### LuNiSb (half-Heusler): solving for the pressure that yields a given lattice parameter a

At what pressure does LuNiSb (half-Heusler) reach a lattice parameter a of 6.1088 Å, to within 0.0060 Å? To find out, we run PBEsol calculations in GPAW 26.7.0 at several settings. Calculations are possible at 0, 2, 4 and 8 GPa, and at no other settings.

Our first setting is 0 GPa, which gives 6.1745 Å. We know that pressure usually shortens the lattice parameters. With the current value too high, the workflow steps to 2 GPa and obtains 6.1382 Å. A linear estimate from the last two runs suggests 3.6 GPa. The nearest setting on offer is 4 GPa, and it gives 6.1047 Å. This meets the target within the tolerance. The search took three runs in total.

For reference, here are all of the runs from this section in the order they were made.

```
pressure (GPa)   a (Å)
0               6.1745
2               6.1382
4               6.1047
```